We want the pressure at which LaCu2 (P6/mmm) has a c-axis product of resistivity and mean free path of 13.6 ×10⁻¹⁶ Ω m², within 0.2 ×10⁻¹⁶ Ω m². The calculations for this are done with PBEsol in the unnamed code. One practical point before we go on: calculations can be done only at 0, 2.5, 5, 7.5 and 10 GPa.

At 2.5 GPa, the first calculation gives 15.4 ×10⁻¹⁶ Ω m². The result is too high, but a single run does not show which way to move. A second run at 5 GPa gives 14.7 ×10⁻¹⁶ Ω m². A straight line through the last two runs reaches the target at about 8.9 GPa. The nearest setting available is 10 GPa, and it gives 12.8 ×10⁻¹⁶ Ω m². Following a straight line through the last two runs, the target should be at about 7.9 GPa. So we try 7.5 GPa, the nearest available setting, and get 13.6 ×10⁻¹⁶ Ω m². Good, that lies within the tolerance of the target value. The search ends here.